The question for Al2AsP (P3m1) is which biaxial strain in the (10-10) plane puts its electronic permittivity at 8.90, allowing 0.01 either way. We find out with PBE calculations in VASP 6.6.1. The settings available for the runs were -1.5, 0, +1.5 and +3 %, and no others.

The search begins at 0 %, with a result of 8.81. That is too low, and one run does not tell us which way to go, so a second run follows at +3 %. It gives 9.04.

A linear estimate from the last two runs puts the target near +1.2 %, so we run at +1.5 %, the closest setting available, and get 8.90. Since the result now agrees with the target within the tolerance, no further runs are needed.